In this example we search among 10 crystals that contain oxygen. The goal is a minimum direct gap of 6.86 eV, within 0.10 eV. We run MN15-L calculations in VASP, one candidate after another. The structures used here were not relaxed with the same method. They were relaxed beforehand with r2SCAN. Each candidate has a known mean atomic mass. The following table lists them.

```json
[
  {"candidate": "ScAlO3", "structure": "R-3c", "mean atomic mass (u)": 23.99},
  {"candidate": "ZnSnO3", "structure": "R3c", "mean atomic mass (u)": 46.42},
  {"candidate": "PbTiO3", "structure": "cubic perovskite", "mean atomic mass (u)": 60.61},
  {"candidate": "KNbO3", "structure": "R-3", "mean atomic mass (u)": 36.00},
  {"candidate": "BaO", "structure": "rock salt", "mean atomic mass (u)": 76.66},
  {"candidate": "MgSO4", "structure": "Cmcm", "mean atomic mass (u)": 20.06},
  {"candidate": "LiNbO3", "structure": "R-3", "mean atomic mass (u)": 29.57},
  {"candidate": "BaTa2Bi2O9", "structure": "I4/mmm", "mean atomic mass (u)": 75.80},
  {"candidate": "Ba2TaInO6", "structure": "Fm-3m", "mean atomic mass (u)": 66.64},
  {"candidate": "BaGe2PbO6", "structure": "Fm-3m", "mean atomic mass (u)": 58.58}
]
```

Here is a useful pattern from earlier results. Among crystals that contain oxygen, the minimum direct gap is mostly smaller when the mean atomic mass is higher. This guides the search.

First we calculate PbTiO3. The result is 2.24 eV. The value lies below the target. The next candidate should have a lower mean atomic mass. MgSO4 has 20.06 u, and it gives 6.87 eV. This is the crystal we were looking for. The search stops here.